## Finding the biaxial strain in the (110) plane at which Ba2NbRuO6 (P4/mmm) reaches a chosen mean nearest-neighbour distance

Using VASP with PBEsol, several runs were made to find the biaxial strain in the (110) plane at which Ba2NbRuO6 (P4/mmm) has a mean nearest-neighbour distance of 2.1353 Å, allowing a difference of 0.0020 Å. It should be kept in mind that runs are possible only at -1.5, 0, +1.5 and +3 %.

A first run is made at 0 %, and it gives 2.1480 Å.

At this stage the value is too high. Since stretching a crystal usually moves its atoms apart, the search moved to -1.5 %, and the calculation there gave 2.1347 Å.

This result is close enough to the target of 2.1353 Å, and the search stops after two runs.